Which of 13 crystals that contain indium has a bulk modulus of 144.3 GPa, within 5.0 GPa? To answer this, the bulk modulus is computed for each candidate in turn, with PET-OMAD-S in UPET 0.3.1.

The candidates and their formation energies, taken from earlier calculations, are as follows.

| candidate | structure | formation energy (eV/atom) |
|---|---|---|
| AlGaInN3 | P3m1 | −0.623 |
| Al3In | Cu3Au type | 0.132 |
| Y2InN3 | Immm | −1.191 |
| Sc3AlInN5 | R3m | −1.433 |
| Ga2In4Sb3As3 | Cm | −0.128 |
| YAlIn2N4 | Pm | −0.723 |
| Y9ScIn2N12 | C2/m | −1.549 |
| NaInS2 | R-3m | −0.914 |
| Al2GaInSb4 | Pmm2 | −0.102 |
| Ti3InN | Pm-3m | −1.007 |
| Sr2InTlCd4 | R-3m | −0.258 |
| InAuSn2 | P4mm | −0.061 |
| Al3In2SbAs4 | Cm | −0.273 |

Among crystals that contain indium, earlier calculations indicate that those with a higher formation energy generally have a lower bulk modulus, and the selection was made on this basis.

1. The first calculation, for YAlIn2N4, yields a bulk modulus of 137.0 GPa.
2. Since the result is too low, NaInS2 is chosen next for its lower formation energy of −0.914 eV/atom. Its calculated value is 47.8 GPa.
3. Contrary to the rule of thumb, NaInS2 gives a value further from the target. The formation energy is therefore not the sole factor, and the search goes on. To raise the result, a candidate with a lower formation energy is selected: Y9ScIn2N12 (−1.549 eV/atom), giving 165.4 GPa.
4. The straight line through the two latest results indicates a formation energy of about −1.435 eV/atom. Among those left, Sc3AlInN5, at −1.433 eV/atom, is nearest. It yields 200.1 GPa.
5. The calculation for Sc3AlInN5 moved the result away from the target, in contradiction to the rule of thumb. The formation energy alone does not decide the outcome, and further candidates are calculated. Since the result is too high, Ti3InN is chosen next for its higher formation energy of −1.007 eV/atom. Its calculated value is 146.9 GPa.

Its value lies within the tolerance, and it is thus the crystal sought.